## Which of the crystals of three elements has the required effective electron mass

Exercise: which of 12 crystals of three elements has an effective electron mass of 0.293 mₑ, within 0.020 mₑ? The effective electron mass is calculated one candidate at a time with r2SCAN in the unnamed code. From earlier calculations, the candidates have the following band gap:

| candidate | structure | band gap (eV) |
|---|---|---|
| SrSnS2 | P2_1/c | 1.5 |
| In2Pb3O6 | I4/mmm | 1.6 |
| Si7GeC8 | R3m | 1.7 |
| AlAuS2 | P6_3/mmc | 2.0 |
| MgHfO3 | P4mm | 2.7 |
| HfCd2O4 | Pbam | 2.0 |
| GeSn5N8 | I-4 | 0.7 |
| Ga5SbAs4 | Imm2 | 0.5 |
| MgBeC | half-Heusler | 1.3 |
| Al7Sb4As3 | Cm | 1.2 |
| MnSiN2 | Pna2_1 | 2.5 |
| ZnHgSe2 | Pmn2_1 | 0.3 |

For crystals of three elements, earlier results indicate that the effective electron mass is mostly larger where the band gap is larger. The choice of candidates follows this trend. A first calculation, for SrSnS2, yields an effective electron mass of 0.368 mₑ. This result is too high. A crystal with a smaller band gap is tried next. That is MgBeC, with a band gap of 1.3 eV. It gives 0.287 mₑ. The target is met by MgBeC, which gives 0.287 mₑ. This required two runs.